For SnO (single layer), where does the film height hit 2.30 Å, to within 0.01 Å, as we vary the biaxial strain in its plane? We find out with PBEsol in SIESTA. We're limited here, because the only settings available for a run are 0, +1.5, +3 and +6 %.

The first run is at 0 %, and it comes out at 2.38 Å.

The first run lay at the limit of the available settings, and its value is too high. Of the settings left, +1.5 % is taken next. The result is 2.34 Å.

A straight line through the last two runs reaches the target at about +3.0 %. The nearest setting we can use is +3 %, and it gives 2.30 Å.

That result is within the tolerance, and the search ends.

Here are all of those runs again, listed in the order we did them.

```json
[
  {"strain (%)": 0, "height (Å)": 2.38},
  {"strain (%)": 1.5, "height (Å)": 2.34},
  {"strain (%)": 3, "height (Å)": 2.30}
]
```